Pressure required for a target density in TaNbN2 (P3m1)

This search determines the pressure that gives TaNbN2 (P3m1) a density of 9.95 g/cm³ within 0.02 g/cm³. Each run is a PBEsol calculation in VASP. Results can be obtained for 0, 2.5, 5 and 10 GPa, and for no setting in between or beyond.

At 0 GPa, the first calculation gives 9.77 g/cm³. The last result is too low. Given that pressure raises the density, the search moves to 5 GPa. This setting yields 9.96 g/cm³. This is within the tolerance, and the search ends here. The exact target of 9.95 g/cm³ lies at about 4.74 GPa when interpolated between the runs.